## Locating the biaxial strain in the (001) plane that yields a desired volume per atom for Al5Sb3Te3 (Pmm2)

We determine the biaxial strain in the (001) plane at which Al5Sb3Te3 (Pmm2) attains a volume per atom of 30.51 Å³ to within 0.02 Å³, using PBEsol in VASP. Runs can be carried out only at 0, +0.5, +1 and +1.5 %, with no intermediate settings.

Starting from +1.5 %, the calculation gives 30.98 Å³. +0.5 % is chosen next because the value is too high and stretching a crystal usually gives it more volume. This run gives 30.67 Å³. A straight line through the last two runs reaches the target at about -0.02 %. The nearest available setting, 0 %, gives 30.51 Å³. No further adjustment is required, as this result meets the tolerance.